To find the share of Fe replaced by Mn at which FeCoB (Fmmm) has a lattice parameter a of 4.1850 Å (within 0.0007 Å), calculations were run with PET-OMat-S using UPET. Calculations exist at 0, 25, 50, 75 and 100 %. Settings in between were not run.

The first setting tried is 50 %, and the result is 4.1810 Å.

This is too low. With one run it is not yet clear which way to go, so a second run is made at 0 %. It gives 4.1915 Å.

From a straight line through the last two points, the target lies at about 31 %. The run at 25 %, which is closest to that, gives 4.1854 Å.

That lies close enough to the target of 4.1850 Å, so no further runs are needed.